For Cd2AsCl (R-3m), the pressure is sought at which the volume per atom equals 24.0 Å³ to within 0.2 Å³. Each run uses PBE in VASP. The available settings are limited to 0, 2, 4 and 6 GPa.

We start at 0 GPa, which gives 24.6 Å³. It is known that pressure lowers the volume per atom. With the value so far too high, the search moves to 4 GPa, which yields 22.8 Å³. The last two runs, joined by a straight line, point to about 1.3 GPa. At 2 GPa, the nearest available setting, the result is 23.6 Å³. None of the available settings gives a result within the tolerance. The target 24.0 Å³ lies between the results of the neighbours 0 GPa and 2 GPa. The closer one is 2 GPa, at 23.6 Å³. A linear estimate places the target at about 1.2 GPa.